# Finding the strain along [010] under uniaxial stress that gives HfAg2MoF12 (Cmmm) the wanted volume per atom

The aim here is to find the strain along [010] under uniaxial stress at which HfAg2MoF12 (Cmmm) has a volume per atom of 15.431 Å³, within 0.030 Å³. The calculations use rev-vdW-DF2 in Quantum ESPRESSO. We only have calculations at -2, -1, 0, +1 and +2 %, so those are the settings to choose from.

At 0 %, the first result is 15.653 Å³. The value so far is too high. Since stretching a crystal usually gives it more volume, the next setting to try is -2 %, which gives 15.421 Å³. That result is within the tolerance, which ends the search.